At which share of Si replaced by Ge would the lattice parameter a of VW2Si6 (C2/m) come to 12.1720 Å, within 0.0300 Å? We answered this with r2SCAN runs in the unnamed plane-wave code. The search was limited to the settings for which runs were possible, namely 0, 33.3, 50, 83.3 and 100 %.

We started at 83.3 %, which gave 12.3245 Å. As the value was too high and the direction unclear, we made a second run at 50 %. The result was 12.1596 Å. This was within the tolerance, and the search ended after two runs. Between the runs, interpolation gave about 52.5 % for exactly 12.1720 Å.